The strain along [010] under uniaxial stress at which Al7GaP8 (Pm) attains a given mean nearest-neighbour distance

The strain along [010] under uniaxial stress is sought at which Al7GaP8 (Pm) has a mean nearest-neighbour distance of 2.3973 Å, within 0.0008 Å, using calculations with GFN1-xTB in tblite. Runs could be performed at -2, -1, 0, +1 and +2 % and at no other settings.

The initial run at 0 % yields 2.4036 Å. It is known that stretching a crystal usually moves its atoms apart. As the current value is too high, the next run uses -1 % and gives 2.3968 Å. This falls within the tolerance, which concludes the search. By interpolation between the runs, the setting for exactly 2.3973 Å is about -0.93 %.